Which of these 11 films that contain hafnium has an ionisation energy of 7.3 eV, within 0.1 eV? I calculated the ionisation energy with PBEsol in the unnamed plane-wave code, one candidate at a time. The table below gives the band gap of each candidate, taken from earlier calculations.

<table>
<tr><th>candidate</th><th>crystal structure</th><th>film</th><th>band gap (eV)</th></tr>
<tr><td>Hf2SO3(110)</td><td>–</td><td>11 Å, S at the surface</td><td>0.25</td></tr>
<tr><td>ScHfTaO6(100)</td><td>P4_2nm</td><td>9.6 Å</td><td>3.65</td></tr>
<tr><td>HfO2(010)</td><td>Pnma</td><td>9.9 Å</td><td>3.69</td></tr>
<tr><td>Hf2Ti2SeO7(100)</td><td>–</td><td>12 Å, Se at the surface</td><td>1.32</td></tr>
<tr><td>ZrHfO4(001)</td><td>P-42_1m</td><td>19.3 Å</td><td>3.57</td></tr>
<tr><td>HfTiCo2Sb2(11-20)</td><td>R3m</td><td>8.4 Å</td><td>0.17</td></tr>
<tr><td>HfSnO4(100)</td><td>Cmmm</td><td>13.6 Å</td><td>1.50</td></tr>
<tr><td>Sr2ZrHfO6(100)</td><td>I4/m</td><td>8.6 Å</td><td>3.68</td></tr>
<tr><td>Hf2N2O(100)</td><td>C2/m</td><td>17.8 Å</td><td>1.92</td></tr>
<tr><td>HfTiO4(001)</td><td>C2/m</td><td>14.4 Å</td><td>2.63</td></tr>
<tr><td>Y2Hf2O7(010)</td><td>C2/m</td><td>9.4 Å</td><td>3.59</td></tr>
</table>

Among films that contain hafnium, a larger band gap has mostly gone with a higher ionisation energy in earlier results, so I let that guide which candidate to try. First candidate: HfTiO4(001), with 6.2 eV. Since the result is below the target, I picked HfO2(010), with a larger band gap of 3.69 eV. Its result is 7.3 eV. That matches the target of 7.3 eV within the tolerance, so this crystal is the one, found after two runs.